Which biaxial strain in the (10-10) plane brings Zn5CdSeS5 (P3m1) to the set band gap

Target: a band gap of 1.028 eV for Zn5CdSeS5 (P3m1), within 0.010 eV, to be reached by adjusting the biaxial strain in the (10-10) plane. Runs use PBE in VASP. The settings open to us are limited to -1.6, -0.8, 0, +0.8 and +1.6 %.

Run one is at -0.8 % and gives 1.212 eV.
Too high, with no direction known from one run. Second run at 0 %: 1.201 eV.
The last change moved toward the target without reaching it, so +0.8 % is next and gives 1.112 eV.
Drawing a straight line through the last two results puts the target near +1.56 %. Next run at +1.6 %, the nearest available, gives 1.023 eV.
Close enough to 1.028 eV, and the search stops here.